Screening crystals of space group R-3m for a chosen maximum lasting d-shell moment

The task is to find which of 13 crystals of space group R-3m has a maximum lasting d-shell moment of 2.322 μB, within 0.070 μB. The maximum lasting d-shell moment is calculated one candidate at a time with PBEsol+DMFT in w2dynamics 1.1.5 on the bands of Quantum ESPRESSO 7.5. The structures were not relaxed with the same method. That step had been done with PBEsol beforehand. DMFT describes the paramagnet at 600 K.

Here is the maximum instantaneous d-shell moment of each candidate, taken from earlier calculations:

| candidate | max. instantaneous moment of a d shell (μB) |
|---|---|
| Ti2AlN | 1.6 |
| Ni5Cu3 | 1.0 |
| VPbO2 | 2.2 |
| TiNb2Co4Ag | 1.7 |
| Fe5Cu3 | 2.5 |
| CoW | 1.5 |
| AgRu | 1.7 |
| Ga2Fe4Co | 2.4 |
| Ni | 1.0 |
| CoNi | 1.6 |
| InFe6Si | 2.6 |
| CoAg | 1.8 |
| CoNi4Cu3O8 | 1.8 |

Earlier results for crystals of space group R-3m show that those with a larger maximum instantaneous d-shell moment mostly have a larger maximum lasting d-shell moment. That gives a sensible way to choose which candidate to try. I started with Fe5Cu3, which gives 2.191 μB. This is less than the target, which points toward a larger maximum instantaneous d-shell moment. InFe6Si, with 2.6 μB, gives 2.290 μB. That is close enough to 2.322 μB, so the search stops with this crystal.